# What pressure gives MoS2 (R3m) the lattice parameter c we want?

At which pressure does the lattice parameter c of MoS2 (R3m) reach 16.96 Å, give or take 0.05 Å? Calculations with PBE+D3(BJ) in VASP can answer that. The possible settings are 0, 2, 4 and 6 GPa. Runs at other values are not an option.

To begin with, a run at 0 GPa gives 17.96 Å. Physics gives a clear hint here, since pressure usually shortens the lattice parameters. As the value so far is too high, the next step is 2 GPa, which yields 17.51 Å. The linear estimate from the last two runs is about 4.4 GPa. The nearest setting to that is 4 GPa, and the run there gives 17.21 Å. The last two runs, joined by a straight line, reach the target at roughly 5.7 GPa. So the next run is at 6 GPa, the nearest setting available, giving 16.98 Å. That is within the tolerance, so the search ends here after four runs.

Here is the full list of runs, set out in the order in which they were made.

| pressure (GPa) | c (Å) |
|---|---|
| 0 | 17.96 |
| 2 | 17.51 |
| 4 | 17.21 |
| 6 | 16.98 |